Choosing the strain along [11-20] under uniaxial stress that gives SiSn3O8 (R-3) a target minimum direct gap

In this exercise we ask at which strain along [11-20] under uniaxial stress the minimum direct gap of SiSn3O8 (R-3) reaches 0.875 eV, within 0.009 eV. We answer it with PBE calculations in VASP. The available settings are limited to 0, +1, +2 and +3 %.

As a starting point we take 0 %, which gives 1.059 eV.

We began at one end of the range and got a value above the target. The search can only continue in one direction now. Trying +2 % gives 0.930 eV.

Drawing a straight line through the last two points, we expect the target near +2.9 %. We run the closest setting, +3 %, and get 0.871 eV.

We are within the tolerance now, and the search stops.

All of the runs so far are collected in the following table, listed in the order they were made.

```
strain (%)  minimum direct gap (eV)
0                             1.059
2                             0.930
3                             0.871
```